Which biaxial strain in the (0001) plane gives SiC (P6_3mc) a density of 3.127 g/cm³? We accept results within 0.020 g/cm³. The calculations use SIESTA 5.4.2 with PBE+D3(BJ). Only a fixed set of settings can be used. These are -3, -1.5, 0, +1.5 and +3 %.

The first setting is 0 %. It gives 3.200 g/cm³.
So far the result is too high. Because stretching a crystal usually lowers its density, the next setting is +1.5 %. It gives 3.114 g/cm³.
The value matches 3.127 g/cm³ within the tolerance, and no further run is needed.
If we interpolate between the runs, we get 3.127 g/cm³ exactly at about +1.27 %.